At which strain along [0001] under uniaxial stress does the Fermi velocity of Ti (P6/mmm) reach 2.203 ×10⁵ m/s, within 0.010 ×10⁵ m/s? We answer this with r2SCAN calculations in GPAW. Keep in mind that runs can be done at -1.5, -0.75, 0, +0.75 and +1.5 % and nowhere in between.

We start at 0 % and get 2.234 ×10⁵ m/s. That is too high, and one run does not show which way to go, so we try −0.75 %. It gives 2.182 ×10⁵ m/s. The target of 2.203 ×10⁵ m/s lies between the results for −0.75 % and 0 %, yet both miss the tolerance. We therefore report −0.75 %, the closer one, with 2.182 ×10⁵ m/s. Drawing a line between the two results, we would reach the target near −0.45 %.